## Selecting from crystals that contain carbon a crystal of given maximum zone-centre phonon frequency without LO shift

There are 15 crystals that contain carbon to choose from, and the aim is a maximum zone-centre phonon frequency without LO shift of 701 cm⁻¹, within 30 cm⁻¹. Each candidate's maximum zone-centre phonon frequency without LO shift is computed separately at the PBE level in VASP. For each candidate the mean nearest-neighbour distance has been computed before, and the results are set out here.

| candidate | structure | mean nearest-neighbour distance (Å) |
|---|---|---|
| HfSiC2 | R3m | 1.976 |
| TiVC2 | Pmmm | 2.093 |
| KCaCO3F | P-6m2 | 1.788 |
| MgZrSeC | P3m1 | 2.216 |
| TiSiC2 | P-4m2 | 1.949 |
| SiCO4 | Cmmm | 1.619 |
| HfNbCN | P3m1 | 2.275 |
| TiCO4 | Cmmm | 1.742 |
| K2CO3 | C2/c | 1.796 |
| SiSnC2 | I-42d | 1.980 |
| CaCO3 | R-3c | 1.517 |
| Si5C | P31m | 2.102 |
| TiCrCN | P4/mmm | 2.080 |
| HfTaC2 | P4/mmm | 2.271 |
| Zr2HfCN2 | I4mm | 2.286 |

Earlier results for crystals that contain carbon show that those with a larger mean nearest-neighbour distance mostly have a lower maximum zone-centre phonon frequency without LO shift, and this guides the choice of candidate.

The calculation for TiCO4, the first candidate, yields 853 cm⁻¹. As the result exceeds the target, the next candidate should have a larger mean nearest-neighbour distance. K2CO3, with 1.796 Å, yields 1372 cm⁻¹. That K2CO3 moves the result away from the target indicates that the mean nearest-neighbour distance is only a partial guide. The search is continued. To lower the result, a candidate with a larger mean nearest-neighbour distance is needed, and HfNbCN (2.275 Å) is calculated next, giving 704 cm⁻¹. This is the crystal that was sought, and the search ends after three runs.